Sought: the share of Ga replaced by Al that gives Ga3In5Sb5P3 (Pm) a density of 5.105 g/cm³ ± 0.030 g/cm³. Method: PBEsol. Program: VASP. Calculations are available only at 0, 33.3, 66.7 and 100 %.

At 66.7 %, the calculation yields 5.040 g/cm³. The result lies below the target. To find out which way the value moves, a run at 100 % is made, giving 4.883 g/cm³. Wrong direction. Reversing to 33.3 % yields 5.204 g/cm³. The target 5.105 g/cm³ lies between the results for 33.3 % and 66.7 %, which are adjacent settings. Neither is within the tolerance. Of the two, 66.7 % is closer (5.040 g/cm³). A straight line between them gives about 53 % for the target.